We ask at which pressure the minimum direct gap of MgO (rock salt) reaches 4.9 eV within 0.1 eV, and answer this with PBEsol calculations in VASP 6.6.1. We compute this quantity only at 0, 5, 10 and 20 GPa.

We start at 0 GPa and obtain 4.7 eV.

Because the first run sits at an extreme setting and its value falls short of the target, every remaining candidate lies on one side. The next run uses 10 GPa and yields 5.2 eV.

From a linear estimate, the target lies at about 4.0 GPa. The nearest setting we can use is 5 GPa, and it yields 4.9 eV.

With this value inside the tolerance around the target of 4.9 eV, the search concludes.